Search among crystals of space group R-3 for a given electronic permittivity

11 crystals of space group R-3. Looking for an electronic permittivity of 6.277 (within 0.100). One calculation per candidate, PBEsol in VASP.

Earlier calculations give the minimum direct gap of each candidate. They are listed below.

```
candidate,minimum direct gap (eV)
Na2MgC2O6,4.5
Ba2SrTeO6,3.6
Sr2ScTaO6,3.6
Ba2TaSbO6,1.7
RbPF6,7.2
ScGaBi2O6,2.7
Na2WSnO6,3.1
Ga2O3,2.9
Mg3TeO6,3.3
ScAlGa2O6,3.8
Al6WO12,3.2
```

Among crystals of space group R-3, earlier results link a larger minimum direct gap to a lower electronic permittivity in most cases. The choice follows this. Run 1 is Ga2O3. Its electronic permittivity comes out at 4.190. Too low a result points to a smaller minimum direct gap, and Ba2TaSbO6, at 1.7 eV, is calculated next, yielding 6.230. That matches the target of 6.277. This is the crystal we looked for.